Aim: find the strain along [0001] under uniaxial stress at which Co2Ir (CdI2 type) has a maximum atomic spin moment of 1.638 μB (tolerance 0.006 μB). Method: PBE, run in GPAW. Before these runs the structures were relaxed with a different method, PBEsol. Calculations are limited to the settings -2.4, -1.2, 0, +1.2 and +2.4 %.

The first calculation, at 0 %, comes out at 1.670 μB. That is above the target. With only one point the direction is unclear, so a second run at −1.2 %, giving 1.642 μB. That meets the target of 1.638 μB within tolerance. No further runs needed.